At which biaxial strain in its plane does the band gap of InSe (single layer) reach 1.597 eV, within 0.006 eV? Calculations with LDA in VASP are used to find out. Calculations are available only at 0, +1, +2 and +3 %.

The first run, at 0 %, gives 1.651 eV. A value too high at the extreme setting leaves settings on one side only. Of these, +2 % comes next. Its result is 1.583 eV. With the target between the values at 0 % and +2 %, the search moves to +1 %, which gives 1.615 eV. No setting meets the tolerance. The target of 1.597 eV lies between the results for +1 % and +2 %, which are neighbouring settings, but neither result is close enough. The closer is +2 %, with 1.583 eV. A straight line between the two results reaches the target at about +1.6 %.